### The mean nearest-neighbour distance of crystals that contain germanium: a screening

This search goes through 9 crystals that contain germanium to find a mean nearest-neighbour distance of 2.725 Å, within 0.040 Å. We calculate the mean nearest-neighbour distance with RPBE in GPAW 26.7.0 for one crystal at a time. The following table shows the mean atomic mass, known in advance for every candidate.

<table>
<tr><th>candidate</th><th>mean atomic mass (u)</th></tr>
<tr><td>MoGe2 (Pnma)</td><td>80</td></tr>
<tr><td>GeO2 (P3_221)</td><td>35</td></tr>
<tr><td>TaWGe4 (P4/mmm)</td><td>109</td></tr>
<tr><td>GeS (rock salt)</td><td>52</td></tr>
<tr><td>SiGe3O8 (Immm)</td><td>31</td></tr>
<tr><td>SrLi2HfGe2 (P-62m)</td><td>71</td></tr>
<tr><td>Si3Ge (P-4m2)</td><td>39</td></tr>
<tr><td>SiGe (P-3m1)</td><td>50</td></tr>
<tr><td>Ge2TeS (P4/mmm)</td><td>76</td></tr>
</table>

Among crystals that contain germanium, a higher mean atomic mass mostly goes with a larger mean nearest-neighbour distance, as earlier results show. The search uses this to choose its candidates. The first candidate, SiGe, gives 2.432 Å. The result lies below the target. We therefore turn to SrLi2HfGe2, whose mean atomic mass of 71 u is higher, and obtain 2.796 Å. Since the value is too high, we choose GeS, with a lower mean atomic mass of 52 u. The calculation gives 2.742 Å. This crystal is therefore the one the search looks for.